## Which thickness of a film with (100) faces gives Ag3PS4 (Pmn2_1) the electron affinity we want

Using PBE0@PBE in GPAW, we look for the thickness of a film with (100) faces at which Ag3PS4 (Pmn2_1) reaches an electron affinity of 2.97 eV, allowing 0.02 eV either way. The structures used here come from an earlier relaxation with r2SCAN. Runs can only be done at the following settings: 3.8, 7.5, 11.3 and 15.1 Å.

At 3.8 Å, the first calculation gives 2.93 eV. With the first run at one end of the range and its value too low, the remaining choices all lie on one side. Running 7.5 Å gives 2.97 eV. With that, the result is inside the tolerance and no further runs are needed.